To identify which of 13 crystals that contain aluminium reaches a minimum direct gap of 0.82 eV within 0.10 eV, the minimum direct gap is calculated candidate by candidate with PBE as implemented in CP2K 2026.2. For each candidate, the formation energy obtained in earlier calculations is given in the table below.

```
candidate	formation energy (eV/atom)
Y2AlGa2N5 (I-4m2)	-0.916
Zn2Al3InO8 (Cm)	-2.243
CsHf2AlS5O (Amm2)	-1.520
Y3AlO6 (R3)	-3.338
AlGa3As2P2 (P3m1)	-0.401
SrAl2SnO6 (Imm2)	-2.443
SrHfAl2O6 (R32)	-3.002
LaLu2AlO6 (P3m1)	-3.028
Al2Ga2GeO8 (Cm)	-2.191
GaAlSb2 (R3m)	-0.188
Al5Sb2As2P (Imm2)	-0.351
Al2Ga2BP5 (R3m)	-0.340
Al2InBN4 (Cm)	-0.663
```

For crystals that contain aluminium, it is known from earlier results that the minimum direct gap is mostly smaller where the formation energy is higher. This relation served as a guide in the search. A value of 2.09 eV is found for the first candidate, Zn2Al3InO8. The result lies above the target. Accordingly, Y2AlGa2N5, whose formation energy of −0.916 eV/atom is higher, is calculated next and gives 1.21 eV. The last two results, joined by a straight line, indicate a formation energy of approximately −0.328 eV/atom. The candidate closest to this, Al2Ga2BP5 (−0.340 eV/atom), gives 0.77 eV. This crystal meets the target within the tolerance and is thus the one being looked for.